**Crystals that contain niobium screened by density of states near the Fermi level**

We look for a density of states near the Fermi level of 0.619 states/eV per atom, within 0.020 states/eV per atom, among 14 crystals that contain niobium. The density of states near the Fermi level is calculated with PBE in VASP, one candidate at a time.

We already know the mean nearest-neighbour distance of each candidate from earlier calculations:

| candidate | mean nearest-neighbour distance (Å) |
|---|---|
| NbTlGeC (R3m) | 2.45 |
| Li2ScNbRh4 (R-3m) | 2.62 |
| NbInGeC (R3m) | 2.31 |
| TiNbN2 (R3m) | 2.01 |
| Nb5C2N3 (R-3m) | 2.21 |
| Nb4AlCdC2 (P-6m2) | 2.38 |
| Zr3Nb2C5 (I4/mmm) | 2.27 |
| HfNb (R-3m) | 3.06 |
| Nb3V3Ru2 (R3m) | 2.66 |
| ZrTiNbN3 (Imm2) | 2.18 |
| Ti3NbSi4 (Pmmm) | 2.60 |
| NaScNb2O6 (P4/mmm) | 2.14 |
| Nb2CN (R-3m) | 2.21 |
| Ta3NbWMo3 (Cmm2) | 2.77 |

Among crystals that contain niobium, a larger mean nearest-neighbour distance mostly goes with a higher density of states near the Fermi level, according to earlier results. That helps us pick the next candidate.

Our first calculation is for TiNbN2. It gives 0.589 states/eV per atom. That is too low. So next we pick a crystal with a larger mean nearest-neighbour distance: ZrTiNbN3, at 2.18 Å. It gives 0.406 states/eV per atom. ZrTiNbN3 moved us away from the target. The mean nearest-neighbour distance alone does not decide the result. The search continues. We are below the target. So we look for a larger mean nearest-neighbour distance. Nb4AlCdC2, at 2.38 Å, gives 0.427 states/eV per atom. Too low. The next candidate should have a larger mean nearest-neighbour distance. We choose Ti3NbSi4, whose mean nearest-neighbour distance is 2.60 Å, and get 0.613 states/eV per atom. This is the crystal we were looking for.